## Choosing the pressure that gives C (diamond) a wanted elastic constant C44

The task is to find the pressure that gives C (diamond) an elastic constant C44 of 594.13 GPa. The result may differ from the target by 2.00 GPa. Each run uses PBEsol in VASP. The only settings that can be computed are 0, 4, 8 and 12 GPa.

The first run is at 0 GPa. It gives 572.27 GPa. The first run was made at a setting at one end of the range, and its value was too low, so only settings on one side remain. The next run therefore uses 8 GPa, which gives 594.52 GPa.

The result falls inside the tolerance. The search is complete. Exactly 594.13 GPa would lie at about 7.86 GPa. This follows from interpolating between the runs.